Determination of the thickness of a film with (11-20) faces required for a target minimum direct gap in MgBe2As2 (P-3m1)

For MgBe2As2 (P-3m1), the thickness of a film with (11-20) faces required to bring the minimum direct gap to 1.54 eV, within 0.06 eV, was established by a series of r2SCAN calculations with the unnamed plane-wave code. Only the settings 3.8, 7.5, 11.3 and 15.1 Å could be sampled in the calculations.

The search was started at 11.3 Å, where 1.30 eV was found. The first result is below the target, so a second point at 15.1 Å was calculated to find the direction of change. A value of 1.10 eV was obtained.

The direction of the last step was incorrect, and the next run was therefore performed at 7.5 Å. A value of 1.58 eV was found. Agreement within the tolerance was thereby reached after three runs, and the search was ended.